The aim is a density of 7.711 g/cm³ for NiAs (NiAs type), within 0.010 g/cm³. The biaxial strain in the (0001) plane required is searched for with PBE in CP2K 2026.2. No settings other than -3, -2, -1 and 0 % were considered in the runs.

Starting at -3 %, a value of 7.779 g/cm³ is obtained. It is known that stretching a crystal usually lowers its density. As the current value is too high, -2 % is run next and gives 7.709 g/cm³. The target is thus met within the tolerance after two runs. Interpolation between the runs places exactly 7.711 g/cm³ at about -2.03 %.